Can one of 12 crystals of two elements reach a density of 11.31 g/cm³? A match within 0.30 g/cm³ counts. We test candidates one after another with r2SCAN-L, run in VASP. The table below gives the mean atomic mass of each candidate, which is known in advance.

```
candidate    structure  mean atomic mass (u)
Cr3Si            Pm-3n                 46.02
CaO          rock salt                 28.04
Zr2S          P6_3/mmc                 71.50
AlAu2           I4/mmm                140.31
Si3Sn            Fm-3m                 50.74
RuSi              Pnma                 64.58
Pd3Sn            Fm-3m                109.49
CdO          CsCl type                 64.20
VGe              P2_13                 61.79
Cu3N         ReO3 type                 51.16
HfFe2      cubic Laves                 96.73
Al4C3             R-3m                 20.57
```

Earlier results for crystals of two elements show a pattern. Those with a higher mean atomic mass mostly have a higher density. This guides the choice of the next candidate.

For AlAu2, the first candidate, the density is 13.92 g/cm³. The result is above the target. We turn to a crystal with a lower mean atomic mass: Pd3Sn, at 109.49 u. Its result is 11.07 g/cm³. The result is within the tolerance of the target value. This crystal is the answer.